At which biaxial strain in the (0001) plane does the density of AlB4PN4 (R3m) hit 3.21 g/cm³, within 0.01 g/cm³? We find out by running MACE-MPA-0 calculations in MACE 0.3.16. We can run the calculations at -0.75, 0, +0.75 and +1.5 % and at no other settings.

Our first run is at 0 %. It comes out at 3.29 g/cm³. So far the result is too high. We know that stretching a crystal usually lowers its density, so that points to +1.5 % as the next setting. It gives 3.21 g/cm³. That is inside the tolerance, so the search stops here after two runs.